Searching films that contain oxygen for a given ionisation energy

The task is to find, among 14 films that contain oxygen, a crystal whose ionisation energy is 4.751 eV to within 0.200 eV. I run PBEsol calculations in VASP for one candidate after another.

For each candidate, the mean nearest-neighbour distance is known from earlier calculations and is given here.

| candidate | crystal structure | film | mean nearest-neighbour distance (Å) |
|---|---|---|---|
| CsAuO(100) | Cmcm | 5.8 Å | 2.268 |
| Li4SiGeO6(010) | Cm | 4.7 Å | 1.740 |
| CdO(110) | zinc blende | 5.4 Å | 2.114 |
| In2O3(001) | C2/m | 13.2 Å | 2.128 |
| ScAl2InO6(10-10) | P-3m1 | 11.2 Å | 1.899 |
| GaPO4(100) | I-4 | 9.9 Å | 1.588 |
| SiCO4(110) | C222_1 | 13.3 Å | 1.397 |
| TiO2(110) | rutile | 6.5 Å | 1.848 |
| LaLuY2O6(010) | Cm | 3.6 Å | 2.133 |
| Li2CO3(001) | C2/c | 8.4 Å | 1.487 |
| Li4TaAlO6(010) | Amm2 | 10.3 Å | 1.857 |
| Bi2TeO2(101) | I4/mmm | 3.8 Å | 2.310 |
| PbO2(001) | rutile | 6.8 Å | 2.094 |
| GaBSO2(010) | Ima2 | 9.0 Å | 1.650 |

Earlier results for films that contain oxygen show that those with a larger mean nearest-neighbour distance mostly have a lower ionisation energy. I use this to guide my choice. The first candidate is CsAuO(100). Its ionisation energy comes out as 2.702 eV. Since the value is too low, I choose a crystal with a smaller mean nearest-neighbour distance, namely Li4TaAlO6(010) at 1.857 Å. Its result is 5.115 eV. Fitting a straight line through the two latest results, I estimate a mean nearest-neighbour distance of about 1.919 Å. No remaining crystal is closer than ScAl2InO6(10-10), with 1.899 Å, which gives 5.774 eV. The rule of thumb fails for ScAl2InO6(10-10): its result lies further from the target. So the mean nearest-neighbour distance is only part of the picture, and I keep searching. To bring the value down, I go to a crystal with a larger mean nearest-neighbour distance: PbO2(001) (2.094 Å). It gives 6.837 eV. With PbO2(001) the value moved the wrong way, which shows that the mean nearest-neighbour distance is not the only thing that matters. The search goes on. To bring the value down, I go to a crystal with a larger mean nearest-neighbour distance: LaLuY2O6(010) (2.133 Å). It gives 4.613 eV. This crystal meets the requirement, so no further candidates need to be checked.